For Hf2Ta2NbC5 (R-3m), the biaxial strain in the (0001) plane is sought at which the density comes to 12.152 g/cm³, with a tolerance of 0.030 g/cm³. Each run uses SevenNet-l3i5 as implemented in SevenNet. The available runs are restricted to the settings -2, -1, 0, +1 and +2 %.

At +2 %, the first run yields 11.993 g/cm³. As the current value is too low and stretching a crystal usually lowers its density, the search moves to 0 %. The result there is 12.282 g/cm³. Drawing a straight line through the two most recent results gives about +0.9 % for the target. The run at +1 %, the nearest available setting, gives 12.136 g/cm³. The value is within the tolerance of the target, so the search stops here, after three runs in total.